Tuning the volume per atom of BP (wurtzite) through the strain along [0001] under uniaxial stress

The aim of this part of the work was to locate the strain along [0001] under uniaxial stress for which the volume per atom of BP (wurtzite) equals 11.67 Å³ within a tolerance of 0.02 Å³. The calculations were carried out with MACE-MPA-0 in MACE. Since runs are possible only at -3.6, -2.4, -1.2 and 0 %, the answer is restricted to these values.

We began at 0 %, where the calculation yields 11.79 Å³.

It is known that stretching a crystal usually gives it more volume. As the current result was too high, this pointed to −2.4 % as the next setting, and the run there gave 11.57 Å³.

Drawing a straight line through the last two points suggests that the target is reached at roughly −1.3 %. At the nearest available setting, −1.2 %, the calculation yields 11.68 Å³.

This value lies within the tolerance, so the search was complete after three runs.